I have 11 crystals of space group P3m1 to choose from, and I want one with an elastic constant C13 of 25 GPa within 1 GPa. I compute the elastic constant C13 for one candidate at a time, with PBE in CP2K.

Before choosing, I collected the mean nearest-neighbour distance of each candidate from earlier calculations, as shown in the following table.

```
candidate	mean nearest-neighbour distance (Å)
Pb2SeS	2.939
SiGe	2.407
Al2AsN	2.064
GaInN2	2.037
Cd2HgSeS2	2.604
Al2AsP	2.415
In2AsP	2.618
Al3SbAs2	2.515
Ga2AsP	2.423
CdHg2Te2Se	2.803
AlIn2P2N	2.306
```

I used a trend from earlier results for crystals of space group P3m1. Those with a larger mean nearest-neighbour distance mostly have a lower elastic constant C13.

1. First I calculated In2AsP, and the elastic constant C13 is 28 GPa.
2. Above target, so the next candidate is CdHg2Te2Se, with a larger mean nearest-neighbour distance of 2.803 Å. It gives 24 GPa.

With this result, I have found the crystal I was looking for, after two runs.